Our target is a Young's modulus of 150.1 GPa, within 5.0 GPa, among 11 crystals that contain zinc. The Young's modulus is calculated one crystal at a time with WC in SIESTA 5.4.2.

Earlier calculations give us the volume per atom of every candidate, listed below.

| candidate | structure | volume per atom (Å³) |
|---|---|---|
| MnZn3 | Cu3Au type | 13.07 |
| Zn2TeSe | P3m1 | 25.15 |
| MgZnO2 | R-3m | 9.57 |
| ZnSe2 | Pa-3 | 20.80 |
| ZnSnS2 | R-3m | 19.80 |
| MgZnSe2 | Pmn2_1 | 24.81 |
| Zn4TeSe2S | Pmm2 | 23.38 |
| Zn2AsI | R3m | 26.96 |
| Zn3CdO4 | Amm2 | 13.23 |
| HfZnCu2 | Heusler | 13.97 |
| ZnCd3S4 | P-43m | 23.50 |

Among crystals that contain zinc, a larger volume per atom mostly goes with a lower Young's modulus, according to earlier results. That helps us pick the next candidate.

Starting with Zn2AsI, we get 40.7 GPa.

That is too low, so next we take a crystal with a smaller volume per atom: ZnSnS2, whose volume per atom is 19.80 Å³. It gives 77.8 GPa.

Since the result is below the target, we pick MnZn3, with a smaller volume per atom of 13.07 Å³. Result: 183.2 GPa.

Drawing a straight line through the two latest results, we expect the target near a volume per atom of 15.18 Å³. We take HfZnCu2 (13.97 Å³) and get 152.9 GPa.

This crystal meets the target, and we stop after four runs.